The task is to find the pressure at which AlBSbN (Pmm2) has a lattice parameter a of 2.742 Å, to within 0.001 Å. The answer is sought through PET-MAD-S 1.6 calculations in UPET 0.3.1. Runs can be performed only at 0, 3, 6, 9 and 12 GPa.

At 0 GPa, the starting point, the result is 2.750 Å. The last value was too high, and pressure usually shortens the lattice parameters. Accordingly, 6 GPa is tried next and yields 2.745 Å. A linear estimate from the last two results places the target near 9.6 GPa. The closest setting that can be used is 9 GPa, which yields 2.742 Å. This falls within the tolerance of the target, so the search ends.